Target: a minimum optical phonon frequency of 83.69 cm⁻¹, within 2.00 cm⁻¹, among 10 crystals that contain tin. Each candidate is calculated in turn with PET-OMat-S in UPET.

For each candidate, the bulk modulus is already known from earlier calculations:

| candidate | bulk modulus (GPa) |
|---|---|
| Zr3Sn3N8 (R-3m) | 172 |
| Sr4Sn3 (I-43d) | 31 |
| Zn2Sn2As3P (C2) | 55 |
| GeSn4C3 (P-4m2) | 85 |
| AuPd3Sn4 (C2/m) | 88 |
| Ta2MnSnO8 (C2/m) | 57 |
| Ge3Sn2Te4Se (Cm) | 29 |
| CsRbSnCl6 (F-43m) | 9 |
| Y2ZnPdSn4 (P4/mmm) | 65 |
| Na2WSnO6 (R-3) | 137 |

For crystals that contain tin, earlier results link a higher bulk modulus to a higher minimum optical phonon frequency in most cases. The choice of candidates follows that trend.

A first calculation for Ge3Sn2Te4Se returns 37.33 cm⁻¹.

With the result too low, the search moves to Na2WSnO6, whose bulk modulus is 137 GPa, a higher value. It yields 72.83 cm⁻¹.

The next choice follows a straight line through the last two results, which reaches the target at a bulk modulus near 170 GPa. Nearest remaining is Zr3Sn3N8 (172 GPa), with 83.89 cm⁻¹.

That matches the target of 83.69 cm⁻¹, and the search ends after three runs.